For 11 sheets that contain sulfur I look for an ionisation energy of 7.389 eV, allowing 0.070 eV. The ionisation energy is calculated in VASP 6.6.1 with HSEsol, one candidate after another. Before these calculations I relaxed the crystal structures with a different method, PBE+D3(BJ). Earlier calculations give the following values of band gap for the candidates.

| candidate | form | band gap (eV) |
|---|---|---|
| BiSbS3 | 2 layers | 1.34 |
| SnS2 | parallel, S over Sn | 2.07 |
| HfSeS | single layer | 1.41 |
| In2S3 | parallel, S over S | 1.74 |
| Al2SeS | single layer | 2.77 |
| WMoS4 | 3 layers | 1.61 |
| PtS2 | 4 layers | 0.86 |
| ZrS2 | parallel, S over Zr | 1.65 |
| Bi2S2O | 2 layers | 0.88 |
| Sb2S3 | single layer | 1.14 |
| ScInS3 | single layer | 1.46 |

In earlier results for sheets that contain sulfur, crystals with a larger band gap mostly had a higher ionisation energy. I rely on this when picking the next candidate.

1. For ScInS3, the first candidate, the result is 7.116 eV.
2. The value falls short of the target. Next comes ZrS2, with a larger band gap of 1.65 eV, and it gives 6.953 eV.
3. Contrary to the rule of thumb, ZrS2 lands further from the target. The band gap evidently does not decide everything, and the search goes on. To bring the value up I take SnS2, whose band gap of 2.07 eV is larger. It yields 7.354 eV.

This is the crystal I was looking for.